### Adjusting the pressure to set the lattice parameter a of Ta2Si (I4/mcm)

At which pressure does the lattice parameter a of Ta2Si (I4/mcm) reach 6.107 Å, within 0.006 Å? Calculations with PBEsol in VASP answer this. For this question the available settings are 0, 4, 8, 12 and 16 GPa, and the answer must be drawn from among them.

The first run, at 0 GPa, gives 6.140 Å. It helps here to recall that pressure usually shortens the lattice parameters. The value obtained so far is too high, so the next run uses 8 GPa, on the side this indicates, and yields 6.075 Å. A straight line through the last two runs reaches the target at about 4.1 GPa. The nearest setting available is 4 GPa, which gives 6.106 Å. This lies within the tolerance of the target, so the search ends after three runs.

The table below lists every run described above, in the order in which it was made.

| pressure (GPa) | a (Å) |
|---|---|
| 0 | 6.140 |
| 8 | 6.075 |
| 4 | 6.106 |